For MgZnGe2O6 (R3), we search for the biaxial strain in the (0001) plane that yields a band gap of 4.70 eV, allowing a deviation of 0.03 eV. Each trial is a calculation with mBJ in VASP 6.6.1. Before these calculations, the crystal structures had been relaxed with a different method, namely PBEsol. The calculations, however, can only be carried out at -2, -1, 0, +1 and +2 %, and at no other settings.

The search opens with a run at 0 %, and the result is 4.88 eV. Because the value exceeds the target and one point alone does not reveal the trend, we add a run at -2 %, which yields 5.19 eV. Drawing a straight line through the two latest results, we expect the target near +1.2 %. We therefore run at +1 %, the closest setting available, and obtain 4.71 eV. With this result inside the tolerance, the search stops, having taken three runs in total.

To close this part, the table below summarizes every run in the sequence in which it was carried out.

| strain (%) | band gap (eV) |
|---|---|
| 0 | 4.88 |
| -2 | 5.19 |
| 1 | 4.71 |